**How the pressure controls the mean nearest-neighbour distance of GeTe (R3m)**

We want to know the pressure for which the mean nearest-neighbour distance of GeTe (R3m) comes to 2.795 Å within 0.001 Å. Calculations with r2SCAN, carried out in GPAW 26.7.0, will tell us. The set of possible settings is fixed: runs can be made at 0, 1.5, 3 and 4.5 GPa, but not at any other value.

At 1.5 GPa, where we start, the calculation gives 2.803 Å. Since the value is too high and pressure usually brings the atoms closer together, there is no need to test settings on the other side. The next run, at 3 GPa, produces 2.794 Å.

Since the value now falls within the tolerance, no further runs are needed, and the search finishes after two runs. Interpolated between the runs, the setting for exactly 2.795 Å comes out at around 2.83 GPa.